### Determination of the pressure at which YRu2Si2 (I4/mmm) attains a specified minimum optical phonon frequency

The pressure at which the minimum optical phonon frequency of YRu2Si2 (I4/mmm) reaches 154 cm⁻¹, within 1 cm⁻¹, is sought. It is determined by calculations with PBEsol in the unnamed code. The available settings are restricted to 0, 4, 8 and 12 GPa.

The first run, at 0 GPa, gives 142 cm⁻¹. The first run was made at an extreme of the available settings, and the value obtained was too low. Only the settings on one side therefore remain, and 4 GPa is taken next. It gives 150 cm⁻¹. The result moved toward the target without reaching it. Continuing to 12 GPa gives 163 cm⁻¹. A linear estimate from the last two results places the target near 6.5 GPa. The closest setting available is 8 GPa, which yields 157 cm⁻¹. Between the neighbouring settings 4 GPa and 8 GPa no further setting is available, and the target of 154 cm⁻¹ falls between their results. Neither result is within the tolerance. The best approximation is 157 cm⁻¹, obtained at 8 GPa. By interpolation along a straight line, the target would be reached at about 6.3 GPa.